The question addressed is which of 13 crystals that contain titanium has a density of states near the Fermi level of 0.402 states/eV per atom, within 0.010 states/eV per atom. The density of states near the Fermi level is calculated one candidate at a time with TPSS in Quantum ESPRESSO. The structures used here had been relaxed beforehand with PBEsol.

The following table gives the mean atomic mass, already known, for each candidate.

```
candidate  structure  mean atomic mass (u)
ZrTi3Si4        Pmmm                    43
TiN        rock salt                    31
HfTi3Si4        Pmmm                    54
Ti3NbSi4        Pmmm                    44
TiNb            Cmmm                    70
TiTaN2        P4/mmm                    64
ScTi3C4         Cmmm                    30
ZrTiMoSi6         P2                    45
TiMoC           P3m1                    52
TiIrSi2       P2_1/m                    74
ZrTi2NbN4       Cmmm                    42
TiSi        P6_3/mmc                    38
TiSi       rock salt                    38
```

The selection is guided by a trend seen in earlier results for crystals that contain titanium: where the mean atomic mass is higher, the density of states near the Fermi level is mostly higher as well. A first calculation was made for TiTaN2, giving 0.444 states/eV per atom. The last result lies above the target, which points to a crystal with a lower mean atomic mass. TiMoC, at 52 u, produces 0.564 states/eV per atom. With TiMoC, the result moved in the wrong direction, contrary to the rule of thumb. The mean atomic mass alone is evidently not decisive, and the search was carried on. Since the result was too high, Ti3NbSi4 was chosen next for its lower mean atomic mass of 44 u. A value of 0.574 states/eV per atom was obtained. Contrary to the rule of thumb, Ti3NbSi4 gave a value further from the target, which shows that the mean atomic mass does not decide the matter alone. The search was then continued. Since the result was too high, TiSi (P6_3/mmc) was chosen next for its lower mean atomic mass of 38 u. A value of 0.257 states/eV per atom was obtained. Drawing a straight line through the last two results gives a mean atomic mass of about 41 u for the target. Among those left, ZrTi2NbN4 (42 u) is nearest, and it yielded 0.411 states/eV per atom. The result matches the target, 0.402 states/eV per atom, and this crystal is accepted. The search is completed after five runs.